Among 10 crystals that contain carbon, we seek one with a transverse speed of sound of 3.44 km/s within 0.06 km/s. The transverse speed of sound is calculated for one candidate at a time with PET-OMAD-S in UPET.

Known values of mean atomic mass for the candidates are given below.

```
candidate          mean atomic mass (u)
TaC (WC type)                      96.5
V2SiC (P4/mmm)                     35.5
Si3Ge3SnC (P3m1)                   54.1
LaB2C2 (P4/mbm)                    36.9
TaSi3Ge2C2 (Cm)                    54.3
Ti2MoCN2 (Imm2)                    38.6
HfTa2CN2 (P3m1)                    96.7
Nb4AlRuC2 (P-3m1)                  65.5
TaInC2 (P6_3mc)                    79.9
TaSi3C4 (Cm)                       39.2
```

For crystals that contain carbon, prior data suggest that the mean atomic mass and the transverse speed of sound move in opposite directions: a higher mean atomic mass mostly coincides with a lower transverse speed of sound. This relation is used to guide the search.

The search starts with V2SiC, which gives 4.44 km/s. With the result too high, TaSi3Ge2C2 is selected for its higher mean atomic mass (54.3 u). Its calculated value is 3.51 km/s. The result being too high, the search proceeds to TaInC2, whose mean atomic mass of 79.9 u is higher. It returns 2.24 km/s. With the result too low, Nb4AlRuC2 is selected for its lower mean atomic mass (65.5 u). Its calculated value is 3.47 km/s. With this result, the desired crystal has been found after four runs in total.